Selection from crystals that contain hafnium by maximum zone-centre phonon frequency without LO shift

Calculations with PET-OMAD-S in UPET 0.3.1 are performed on one candidate at a time to find which of 13 crystals that contain hafnium has a maximum zone-centre phonon frequency without LO shift of 561.7 cm⁻¹, within 30.0 cm⁻¹.

The volume per atom of each candidate, known from earlier calculations, is listed in the following table.

```
candidate            volume per atom (Å³)
ZrHfCN (P4/mmm)                     12.01
HfTe2 (Fd-3m)                       29.37
Hf3WO8 (P-4m2)                      10.53
Zr3Hf3Al6C10 (P3m1)                 11.88
HfSi2 (Cmcm)                        15.91
Hf2SiN4 (Pm)                        14.26
ZrHfTiN3 (P-6m2)                    10.81
HfAl2Ru (F-43m)                     15.62
MgHfP2 (R-3m)                       18.31
Hf3Pt4 (I4/mmm)                     17.61
HfW (CsCl type)                     17.90
HfCd (P4/nmm)                       20.67
HfTa2C3 (I4/mmm)                    11.31
```

The choice of candidates was guided by earlier results for crystals that contain hafnium, according to which those with a larger volume per atom mostly show a lower maximum zone-centre phonon frequency without LO shift.

The first crystal examined is HfAl2Ru, and its maximum zone-centre phonon frequency without LO shift is 317.1 cm⁻¹. To raise the result, a crystal with a smaller volume per atom is selected: Hf3WO8 (10.53 Å³). Its calculation yields 658.0 cm⁻¹. From a straight line through the last two points, the target is expected near a volume per atom of 11.97 Å³. Among those remaining, ZrHfCN (12.01 Å³) is nearest, and its calculation gives 571.1 cm⁻¹. This crystal meets the target within the tolerance and is thus the one being looked for.